## Locating a wanted density among crystals of three elements

Which of the 12 crystals of three elements reaches a density of 4.808 g/cm³, within 0.400 g/cm³, follows from calculations with PET-OMat-S in UPET 0.3.1, run for one candidate at a time. The following table lists the mean atomic mass of each candidate, which is already known.

| candidate | structure | mean atomic mass (u) |
|---|---|---|
| ErNi4Re | F-43m | 98.04 |
| MgScB4 | Immm | 18.75 |
| Pt6Si2Pb | P-6 | 159.32 |
| Ta3MoN2 | P3m1 | 111.14 |
| Mn2Co3Ni2 | I4mm | 57.72 |
| CoPdRu2 | P4/mmm | 91.87 |
| LiYTe2 | R-3m | 87.76 |
| Zn2Sn2C3 | R3m | 57.74 |
| PrTiO3 | R-3c | 47.35 |
| CoPtSi2 | Pmn2_1 | 77.55 |
| ZrHfO4 | P-42_1m | 55.62 |
| Si3Ge3N8 | C2 | 29.59 |

For crystals of three elements, earlier results link a higher mean atomic mass to a higher density in most cases. The choice of the next candidate follows this trend.

1. The first result, for Ta3MoN2, is 13.913 g/cm³.
2. Since the value lies above the target, the search picks MgScB4, whose mean atomic mass of 18.75 u is lower. It gives 3.167 g/cm³.
3. A straight line through the last two results puts the target at a mean atomic mass of about 32.86 u. Among the remaining candidates, Si3Ge3N8 comes nearest (29.59 u) and gives 4.604 g/cm³.

With this match, the search concludes after three runs.